The target is a band gap of 0.23 eV for Mo2Te3Se (P-6m2), within 0.01 eV, and the variable to adjust is the biaxial strain in the (0001) plane. Each run was a calculation with r2SCAN in VASP. The crystal structures had already been relaxed with rev-vdW-DF2 before these calculations were done. For this part of the report, the only settings that could be modelled were -3, -2, -1 and 0 %.

The first run, at 0 %, gives 0.42 eV.

The first run used the setting at one end of the available range, and the value it gave was too high. This meant that only the settings on one side of it were left to try, so the next run used -2 %, which gave 0.36 eV.

Since the last step did not go far enough, the next run was at -3 %, further on. The result is 0.23 eV.

This lies close enough to the target of 0.23 eV, and the search was therefore stopped after three runs.